We have 13 crystals that contain oxygen and want one whose minimum direct gap is 2.2 eV, give or take 0.2 eV. The minimum direct gap is calculated with revPBE+D3(BJ) in CP2K 2026.2, one candidate at a time. For the geometry, we relied on structures relaxed earlier with PBE.

Here is the mean atomic mass of each candidate, which we already know:

```
candidate          mean atomic mass (u)
SiO2 (C2)                         20.03
La2SO6 (C2/c)                     45.10
AlGa2InO6 (Cm)                    37.72
Sb2AsPO10 (C2)                    36.39
SrMgTeO (Cmcm)                    63.88
Cu2PbO2 (C2/c)                    73.26
Ba2PbO4 (I4/mmm)                  77.98
Mg6ZnO7 (R-3m)                    23.09
LaAl2BiO6 (R32)                   49.78
GaInSn2O6 (R3)                    51.80
GaInCu2O4 (P-3m1)                 46.95
Zn3CdO4 (Pm)                      46.57
Mg5ZnO6 (C2/m)                    23.57
```

Earlier results for crystals that contain oxygen show that those with a higher mean atomic mass mostly have a smaller minimum direct gap. We use this to guide the choice.

The first candidate is Zn3CdO4, and it gives 0.4 eV.

To bring the value up to the target, we chose a crystal with a lower mean atomic mass, namely Mg5ZnO6 at 23.57 u. The result is 3.5 eV.

Drawing a straight line through the two latest results, the target should sit at a mean atomic mass of roughly 33.22 u. Among those left, Sb2AsPO10 is nearest at 36.39 u. Its result is 2.0 eV.

With that, we have found the crystal we wanted, and no further candidates need checking.